### Data for Nb2CN (Pm): mean nearest-neighbour distance against biaxial strain in the (100) plane

At which biaxial strain in the (100) plane does the mean nearest-neighbour distance of Nb2CN (Pm) reach 2.1747 Å, within 0.0020 Å? This is determined by calculations with CHGNet 0.3.0 in the chgnet package. No settings other than -3, -2, -1 and 0 % were considered in the calculations.

At 0 %, the first run yields 2.2003 Å. The next run used -2 %, which gave 2.1755 Å. This setting was chosen on the side indicated by physics, since stretching a crystal usually moves its atoms apart and the preceding value was too high. The target of 2.1747 Å is met at -2 %, with 2.1755 Å, after two runs.